# Finding a crystal with a chosen surface energy among films with (11-20) faces

This section records a search among 9 films with (11-20) faces for one with a surface energy of 2.579 J/m², with a tolerance of 0.040 J/m². Candidates are calculated one after another with PET-MAD-S 1.6+D3(BJ) using UPET.

The following table lists the mean nearest-neighbour distance of the candidates, drawn from calculations carried out earlier.

```
candidate,crystal structure,film,mean nearest-neighbour distance (Å)
Zn3Cd2S5(11-20),R3m,5.9 Å,2.316
CsRbSnF6(11-20),P3m1,9.3 Å,2.172
Al2SbAs(11-20),R3m,6.2 Å,2.485
HgCdTe2(11-20),R3m,7.0 Å,2.784
AlIn2Sb2As(11-20),P3m1,9.0 Å,2.638
Al2InSb3(11-20),P3m1,4.5 Å,2.647
AlCuTe2(11-20),P3m1,8.5 Å,2.565
GaAl3N4(11-20),P3m1,6.3 Å,1.822
GaIn3N4(11-20),R3m,3.4 Å,1.960
```

Among films with (11-20) faces, a larger mean nearest-neighbour distance has mostly gone with a lower surface energy in earlier results, and the choice of candidates is guided by this.

For Al2InSb3(11-20), the first candidate, the surface energy comes out at 0.591 J/m².

This is too low, so the next candidate has a smaller mean nearest-neighbour distance: GaAl3N4(11-20), with 1.822 Å. It gives 2.562 J/m².

Being within the tolerance, this crystal satisfies the search, and no further candidates are examined.